## Tuning the isotopically pure lattice thermal conductivity at 300 K of CdS (wurtzite) by pressure

Calculations with PET-OMat-S, performed in UPET 0.3.1, are used to determine the pressure at which the isotopically pure lattice thermal conductivity at 300 K of CdS (wurtzite) equals 14.1 W/(m K) to within 0.5 W/(m K). Calculations are available only at the following settings: 0, 2, 4 and 6 GPa.

At 0 GPa, the initial calculation yields 15.6 W/(m K). The first run used the extreme setting, and the value it gave is too high. Only settings on one side of the range remain, so 2 GPa is tried next. It gives 13.8 W/(m K). With this result inside the tolerance, the search is complete after two runs. Exactly 14.1 W/(m K) would, by interpolation between the runs, correspond to a setting of about 1.67 GPa.